**Which of the crystals of space group P3m1 has the wanted minimum direct gap**

Goal: a minimum direct gap of 0.44 eV, to within 0.09 eV. The candidates are 10 crystals of space group P3m1. PW91 calculations in GPAW 26.7.0 are run for one at a time. The structures were relaxed beforehand with PBEsol, a different method.

For every candidate, the mean atomic mass is known in advance:

\begin{tabular}{lr}
\hline
candidate & mean atomic mass (u) \\
\hline
AlInP2 & 51 \\
BeCd3Se2S2 & 71 \\
Si7GeC8 & 23 \\
Si7PbC8 & 31 \\
GaInBP3 & 48 \\
TiSiC2 & 25 \\
Ga2InBN4 & 40 \\
Cd3TeSe2 & 104 \\
Ga3AsP2 & 58 \\
Si7SnC8 & 26 \\
\hline
\end{tabular}

Among crystals of space group P3m1, a higher mean atomic mass mostly goes with a smaller minimum direct gap. Earlier results show this. We use it to pick the next candidate. The search begins with Si7GeC8. It gives 3.36 eV. That is too high. So a crystal with a higher mean atomic mass comes next: Cd3TeSe2, whose mean atomic mass is 104 u. It gives 0.17 eV. The value is below the target. Next is BeCd3Se2S2, with a lower mean atomic mass of 71 u. It gives 0.92 eV. Summary of the search: three runs in total, and no crystal found. Judging by the results and the guiding rule, the wanted mean atomic mass lies between 71 u and 104 u. No untried candidate has a value in this interval. Nearest was Cd3TeSe2, with 0.17 eV.